Target: an elastic constant C12 of 83.7 GPa within 5.0 GPa, among 11 crystals of three elements. Each candidate is calculated in turn with PET-OMAD-S in UPET. Values of volume per atom for the candidates, taken from earlier calculations:

| candidate | structure | volume per atom (Å³) |
|---|---|---|
| Cd5Se4S | I-4m2 | 27.4 |
| ZnIn2S4 | I-4 | 23.4 |
| Ga4Sb3P | P-43m | 26.2 |
| InAgAu4 | R3 | 17.5 |
| MgAgBi | half-Heusler | 24.3 |
| Ga2IrRu | Heusler | 13.5 |
| TaAlN | P4/nmm | 13.0 |
| Al4CuIr | I422 | 15.0 |
| Hg2TeS | P3m1 | 29.9 |
| HfAl2Ru | F-43m | 15.6 |
| InAlSb2 | R3m | 31.7 |

For crystals of three elements, earlier results link a larger volume per atom mostly to a lower elastic constant C12. The search uses this to choose candidates.

For TaAlN, the first candidate, the elastic constant C12 is 150.6 GPa. Too high, hence a larger volume per atom. ZnIn2S4, at 23.4 Å³, gives 31.5 GPa. The last two results, joined by a straight line, reach the target at a volume per atom of about 18.8 Å³. Of the remaining crystals, InAgAu4 with 17.5 Å³ is closest. It gives 132.4 GPa. Search ended without a match after three runs. From the results and the search rule, the wanted crystal should have a volume per atom between 17.5 Å³ and 23.4 Å³, but no untried candidate falls in that range. Closest result: InAgAu4, at 132.4 GPa.